Finding a crystal of a chosen Fermi velocity among crystals of space group P-3m1

Among 9 crystals of space group P-3m1, one with a Fermi velocity of 8.4 ×10⁵ m/s, within 0.3 ×10⁵ m/s, is to be found. Candidates are calculated one at a time with AM05 in Quantum ESPRESSO 7.5.

Earlier calculations give the following values of volume per atom for the candidates.

\begin{tabular}{lr}
\hline
candidate & volume per atom (Å³) \\
\hline
HfTaN2 & 11.2 \\
TiTaN2 & 10.1 \\
Al2CuPd & 15.6 \\
Al2CuAu & 16.4 \\
Al2CuPt & 15.8 \\
Al2CuAg & 16.5 \\
TaNbN2 & 10.6 \\
FeNi2Pt & 12.0 \\
FeCoNi2 & 10.5 \\
\hline
\end{tabular}

The choice was guided by earlier results for crystals of space group P-3m1: where the volume per atom is larger, the Fermi velocity is mostly higher as well.

Al2CuAu is calculated first. Its Fermi velocity comes out as 9.7 ×10⁵ m/s. The result is too high, so a crystal with a smaller volume per atom is taken next: Al2CuPd, with 15.6 Å³. It gives 8.2 ×10⁵ m/s. This crystal meets the target. The search was completed in two runs.